Screening crystals that contain manganese by band gap

This search looks for a crystal among 10 crystals that contain manganese whose band gap comes to 1.59 eV, to within 0.05 eV. Each is calculated in turn with mBJ in VASP. Geometry came from a prior PBE relaxation. Available beforehand: mean atomic mass for every candidate.

```
candidate         mean atomic mass (u)
MnAlO3 (P-1)                      26.0
K2MnTe2 (Ibam)                    77.7
MnCdTe2 (P3m1)                   105.6
Mn3TeO6 (R-3)                     38.8
Mn3CdTe4 (R3m)                    98.5
TiMn2SnO6 (R3)                    37.2
MnGeO4 (Cmmm)                     31.9
Mn2O3 (Ia-3)                      31.6
RbMnCuS2 (I-4m2)                  53.6
K4MnZnTe4 (I222)                  78.7
```

Earlier results on crystals that contain manganese show a trend: where mean atomic mass is higher, band gap is mostly smaller. Candidates are chosen with this in mind.

Starting with MnCdTe2, the band gap comes out as 1.04 eV.

This lies below the target. A crystal with a lower mean atomic mass is tried next: K2MnTe2, at 77.7 u. The result is 1.60 eV.

That matches the target of 1.59 eV, so this crystal is the answer. Search closed after two runs.